Using VASP 6.6.1 and r2SCAN, we search for the strain along [0001] under uniaxial stress at which Ga4Te3Se (P3m1) reaches an effective hole mass of 0.263 mₑ within 0.005 mₑ. The crystal structures used here had previously been relaxed with r2SCAN+D3(BJ). Calculations are available only at the following settings: 0, +1, +2 and +3 %.

Starting at +2 %, the calculation yields 0.308 mₑ. One run cannot show whether to increase or decrease the setting, and the value is too high. At 0 % we obtain 0.254 mₑ. The target lies between the results at 0 % and +2 %, so we try +1 %, which lies between them. It gives 0.278 mₑ. No setting meets the target of 0.263 mₑ. Its value falls between the results for 0 % and +1 %, which are neighbours, but both miss it. Of the two, 0 % comes closest at 0.254 mₑ, and linear interpolation places the target at about +0.4 %.